Among 15 crystals of space group Cm, the one with a maximum zone-centre phonon frequency without LO shift of 352.6 cm⁻¹ is to be found, to within 30.0 cm⁻¹. The candidates are calculated one at a time in UPET with PET-MAD-S 1.6. Before the search is started, the known values of mean nearest-neighbour distance for the candidates are listed, taken from earlier calculations.

```
candidate   mean nearest-neighbour distance (Å)
Ta2Nb2AsP3                               2.5403
GaIn5As3N3                               2.2652
MgCd2HgSe4                               2.6170
GaIn2Sb2P                                2.5361
Ge9C                                     2.2747
Ti3Ta2CN4                                2.1529
TaNb5Bi6                                 2.8705
Cd2HgSeS2                                2.5673
TaWMoP3                                  2.4591
Al4SbAsP2                                2.4251
TaWSi3Ge                                 2.6275
Hg10TeSe8S                               2.6650
Si7C5                                    1.8669
Ge5C7                                    1.7555
Mg2Cd3Te4S                               2.6990
```

From earlier results it is known that, for crystals of space group Cm, the maximum zone-centre phonon frequency without LO shift is mostly lower when the mean nearest-neighbour distance is larger. This rule, which is limited to crystals of space group Cm, is followed here.

To begin with, the maximum zone-centre phonon frequency without LO shift of TaWMoP3 is calculated. It is 396.3 cm⁻¹.

The result lies above the target. For this reason GaIn2Sb2P is taken next, as its mean nearest-neighbour distance is larger (2.5361 Å). A value of 332.4 cm⁻¹ is obtained.

Since the result is close enough to the target, 352.6 cm⁻¹, this crystal is taken as the answer.